The search covers 12 crystals that contain nitrogen. Its aim is a band gap of 1.0 eV, within 0.2 eV. Each step is one calculation with TASK in VASP. Relaxation of the structures was done separately, with r2SCAN.

The table gives the known mean atomic mass for every candidate.

| candidate | mean atomic mass (u) |
|---|---|
| InBPN (Pmc2_1) | 42.7 |
| GaAlN2 (P-4m2) | 31.2 |
| ScGaN2 (C2/m) | 35.7 |
| HfNbMo2N4 (P4/mmm) | 64.9 |
| Ca2TaN3 (C2/m) | 50.5 |
| ZnGa2GeN4 (I-42m) | 41.7 |
| NbV3N5 (Cm) | 35.1 |
| GaN (rock salt) | 41.9 |
| InN (wurtzite) | 64.4 |
| InN (rock salt) | 64.4 |
| YN (rock salt) | 51.5 |
| AlN (rock salt) | 20.5 |

Among crystals that contain nitrogen, a higher mean atomic mass mostly goes with a smaller band gap. This rule comes from earlier results. It is used to pick the next candidate.

First, ZnGa2GeN4 is calculated. It gives 2.7 eV.

The value is too high. The search moves to a higher mean atomic mass. For YN, with 51.5 u, the result is 1.1 eV.

This crystal is the one that was looked for.